A change in volume per atom of 0.67 %, to within 0.10 %, is sought among 15 lead-doped crystals. Each candidate in turn is calculated with MACE-MPA-0+D3(BJ) in MACE 0.3.16. Previous calculations give the distance to the site's neighbours for each of the candidates. These values are set out in the table that follows.

| candidate | crystal structure | defect | mean distance to neighbours (Å) |
|---|---|---|---|
| GaIn3Te4 | P3m1 | Pb-doped, cell of 32 atoms | 2.911 |
| GaInAs2 | R3m | Pb-doped, cell of 28 atoms | 2.713 |
| Ga3InTeS3 | P3m1 | Pb-doped, cell of 32 atoms | 2.938 |
| Sb2TeSeS | P2/m | Pb-doped, cell of 40 atoms | 3.087 |
| Sr2SnO4 | Cmce | Pb-doped, cell of 28 atoms | 2.170 |
| AlInO3 | R32 | Pb-doped, cell of 40 atoms | 2.260 |
| AlGa3As2P2 | Cm | Pb-doped, cell of 32 atoms | 2.646 |
| Al2SiO5 | P-1 | Pb-doped, cell of 32 atoms | 2.178 |
| AlAgS2 | P3m1 | Pb-doped, cell of 36 atoms | 2.733 |
| Ga3InSe4 | P3m1 | Pb-doped, cell of 32 atoms | 2.698 |
| Li4AgF5 | R-3m | Pb-doped, cell of 40 atoms | 2.554 |
| GaS | R-3m | Pb-doped, cell of 28 atoms | 2.632 |
| GaIn3Se3S | P3m1 | Pb-doped, +3% biaxial strain in the (0001) plane, cell of 32 atoms | 2.791 |
| Sb2TeSe2 | R3m | Pb-doped, cell of 35 atoms | 3.022 |
| BiSb3Te3S3 | R3m | Pb-doped, cell of 30 atoms | 2.939 |

In earlier results for lead-doped crystals, a smaller change in volume per atom was mostly found where the distance to the site's neighbours was larger. This relation, limited to lead-doped crystals, is used to select candidates.

1. For Pb-doped Sb2TeSe2, the first candidate, the change in volume per atom comes out at 0.96 %.
2. The value is too high. A crystal with a larger distance to the site's neighbours is taken next, Pb-doped Sb2TeSeS (3.087 Å), and gives 0.76 %.

This is the crystal sought, as its value is close enough to 0.67 %.